**Searching crystals of space group Pmn2_1 for a crystal with a chosen bulk modulus**

Among 12 crystals of space group Pmn2_1, the search looks for one whose bulk modulus comes to 184 GPa, give or take 4 GPa, calculating candidates one by one with PET-OMat-S in UPET 0.3.1.

For every candidate, the formation energy is known from previous calculations, as the following table shows.

| candidate | formation energy (eV/atom) |
|---|---|
| ScTaB2 | -0.6467 |
| ScTaGa2 | -0.3515 |
| ZrTaSiGe | -0.3557 |
| ZrNiSiGe | -0.5040 |
| NiPdSn2 | -0.3339 |
| ScTaSn2 | -0.0704 |
| ZnGeB2C | 0.4311 |
| CoIrSi2 | -0.5866 |
| NiPdSi2 | -0.4530 |
| GaPt2Sb | -0.4939 |
| NiCuSi2 | -0.1561 |
| NiPdGe2 | -0.3289 |

In earlier calculations on crystals of space group Pmn2_1, a higher formation energy has mostly been accompanied by a lower bulk modulus, which gives the search a sensible direction. First in line is NiPdSi2, with a calculated bulk modulus of 150 GPa. Since the value is below the target, the search moves to a crystal with a lower formation energy, namely ScTaB2 (-0.6467 eV/atom), which gives 185 GPa. That is within the tolerance, so this crystal is the one the search was looking for, found after two runs.